The question is at which share of Hf replaced by Nb the Debye temperature of HfB2 (P6/mmm) comes to 824.96 K to within 7.00 K. It is answered by calculations with PBEsol in VASP 6.6.1. The available settings are limited to 0, 25, 50, 75 and 100 %, and each run uses one of these.

At 50 % the first result is 790.77 K. With the result below the target and only one point available, a probe at 100 % follows and yields 869.44 K. Estimate (straight line through the last two runs): about 72 %. Next run at 75 %, nearest available. Result: 828.39 K. This meets the target of 824.96 K within the tolerance, and the search stops here.